Among 10 crystals of three elements, we look for a longitudinal speed of sound of 5.742 km/s, within 0.100 km/s, by computing one candidate at a time with SevenNet-0 in SevenNet. The table below gives the volume per atom of every candidate from earlier calculations.

| candidate | volume per atom (Å³) |
|---|---|
| SrGeO3 (cubic perovskite) | 11.49 |
| ZrGeO4 (I-4m2) | 13.02 |
| Fe2Co3Ni3 (P4mm) | 11.05 |
| YAlO3 (P3m1) | 12.85 |
| TaCo2Ag (P4/mmm) | 13.87 |
| ZrSiC2 (P6_3mc) | 13.16 |
| Si7PbC8 (P3m1) | 11.36 |
| GdPtBi (P4_2/mmc) | 26.70 |
| Cu3AgPt (R3m) | 14.18 |
| VMnFe4 (P6_3mc) | 11.73 |

The choice of candidates follows a trend seen in earlier results for crystals of three elements. In these, a larger volume per atom usually comes with a lower longitudinal speed of sound.

1. For SrGeO3, the first candidate, the calculation gives 7.136 km/s.
2. The result lies above the target, which points to Cu3AgPt with its larger volume per atom of 14.18 Å³. It yields 4.100 km/s.
3. A straight line through the last two results puts the target at a volume per atom of about 12.73 Å³. Of the remaining candidates, YAlO3 comes closest (12.85 Å³) and gives 4.990 km/s.
4. From a straight line through the two most recent results, the target corresponds to a volume per atom of about 11.73 Å³. The closest remaining crystal is VMnFe4 (11.73 Å³), with a result of 5.529 km/s.

The search ends here without a match. Taken together with the rule that guides the search, the results so far place the wanted crystal at a volume per atom between 11.49 Å³ and 11.73 Å³, yet none of the untried candidates lies in that range. The closest result is that of VMnFe4, with 5.529 km/s.